Control of in-plane stress in Ga3In2AsP4 (Imm2) by biaxial strain in the (010) plane

We determine, with PBE calculations in VASP 6.6.1, the biaxial strain in the (010) plane that brings the in-plane stress of Ga3In2AsP4 (Imm2) to 1.108 GPa within 0.200 GPa. Calculations are available only at -1.6, -0.8, +0.8 and +1.6 %.

At +1.6 %, the first run yields 2.178 GPa.

It is known that more stretching needs more tensile stress. With the value so far too high, the search moves to −0.8 %, which yields −1.155 GPa.

A linear estimate from the last two runs places the target near +0.83 %. The closest setting that can be run is +0.8 %, and it gives 1.111 GPa.

The target value 1.108 GPa is reached within the tolerance, which ends the search.